We search for the pressure that brings the volume per atom of GeSiC2 (R3m) to 11.55 Å³ within 0.05 Å³, using PBE+D3(BJ) in VASP 6.6.1. We can run calculations only at 0, 1.5, 3 and 4.5 GPa.

At 0 GPa, the first run yields 15.24 Å³. The current result is too high, and pressure lowers the volume per atom. The search therefore tries 3 GPa next and obtains 11.58 Å³. This lies within the tolerance around the target of 11.55 Å³, so the search stops after two runs.